Among 10 crystals of space group P4/mmm that contain rhodium, one with a quasiparticle mass enhancement of 1.061 is wanted. Results within 0.005 count as a match. The quasiparticle mass enhancement comes from PBEsol+DMFT calculations in w2dynamics, done for one candidate after another. These calculations start from structures that had already been relaxed with r2SCAN. The DMFT results are for the paramagnetic state at 600 K.

Earlier calculations give the maximum instantaneous d-shell moment for every candidate. We collect them in the following table.

```
candidate  max. instantaneous moment of a d shell (μB)
RhW                                               1.27
Rh2WMo                                            1.78
TaRh                                              1.25
GaRh5P                                            1.25
In2Rh                                             1.14
In6Rh                                             1.12
VRh6Sb                                            1.84
PtRh                                              1.31
NbRh                                              1.73
Pt3Rh                                             1.29
```

We use a trend to guide the search. For crystals of space group P4/mmm that contain rhodium, earlier results link a larger maximum instantaneous d-shell moment to a larger quasiparticle mass enhancement in most cases.

First, GaRh5P is calculated. The result is 1.164. This is too high. The next choice is In6Rh, which has a smaller maximum instantaneous d-shell moment of 1.12 μB. Its result is 1.027. Following a linear estimate, the target should lie at a maximum instantaneous d-shell moment of about 1.15 μB. No remaining crystal is closer to this than In2Rh, at 1.14 μB. Its result is 1.062. This crystal meets the target. No further candidates need to be checked.